At what biaxial strain in the (0001) plane does the mean nearest-neighbour distance of AlBN2 (R3m) reach 1.637 Å within 0.001 Å? Runs with LDA in SIESTA settle this. Calculations are available only at -1.5, 0, +1.5 and +3 %, so the answer must be chosen from these settings.

Starting at 0 % gives 1.645 Å.

The value so far is too high. Since stretching a crystal usually moves its atoms apart, the next run uses −1.5 %, which gives 1.637 Å.

This meets the target: at −1.5 %, the value is 1.637 Å, found after two runs.